At which thickness of a film with (100) faces does the work function of VO2 (rutile) reach 5.584 eV, within 0.010 eV? Calculations with PBE in SIESTA are used to find it. The crystal structures had been relaxed beforehand with PBEsol. Calculations are limited to 4.5, 6.8, 9.1 and 11.3 Å.

The first run, at 11.3 Å, gives 5.626 eV. Because the first run sat at the edge of the range and its value was too high, the search can only move in one direction. 6.8 Å is next and yields 5.585 eV. That meets the target of 5.584 eV. Search complete.